Using MACE-MPA-0 in MACE, I search for the biaxial strain in the (0001) plane that gives NiS (NiAs type) a mean nearest-neighbour distance of 2.392 Å, with a tolerance of 0.002 Å. Only the following settings can be used for a run: -1, 0, +1 and +2 %.

The first run, at 0 %, gives 2.381 Å.

So far the result has been too low. Stretching a crystal usually moves its atoms apart, which is why I chose +1 % for the next run. The result was 2.391 Å. The value is within the tolerance, which completes the search in two runs.